The pressure that gives Cs2TiBr3Cl3 (R3m) a chosen band gap

The task is to find a pressure for Cs2TiBr3Cl3 (R3m). At that pressure, the band gap should be 1.601 eV, within 0.010 eV. Calculations with PBE in SIESTA 5.4.2 answer this. The settings at which a calculation may be performed are restricted to 0, 1.5, 3 and 4.5 GPa.

The first run is at 4.5 GPa. It gives 1.410 eV. An end setting was tried first, and the value was too low. The remaining settings all lie on one side of it. Next comes 3 GPa, which gives 1.462 eV. A linear estimate from the last two runs points to about −1.0 GPa. The run at 0 GPa is the nearest possible. Its value is 1.605 eV. The value is close enough to the target. No further runs are needed.